Search for the share of Se replaced by S at which Cd4TeSe3 (Pmm2) reaches a target density

Runs with Stillinger-Weber in LAMMPS 22 Jul 2025 determine at which share of Se replaced by S the density of Cd4TeSe3 (Pmm2) comes to 5.2 g/cm³, within 0.1 g/cm³. Calculations can be run at 0, 33.3, 66.7 and 100 % only.

At 66.7 % the result is 5.4 g/cm³. The result lies above the target, and a single run gives no direction. The run at 0 % gives 5.8 g/cm³. That step went the wrong way. Reversing to 100 % gives 5.2 g/cm³. The result is within the tolerance, and the search stops.

For reference, the complete sequence of runs is tabulated below.

\begin{tabular}{lr}
\hline
share replaced (\%) & density (g/cm³) \\
\hline
66.7 & 5.4 \\
0 & 5.8 \\
100 & 5.2 \\
\hline
\end{tabular}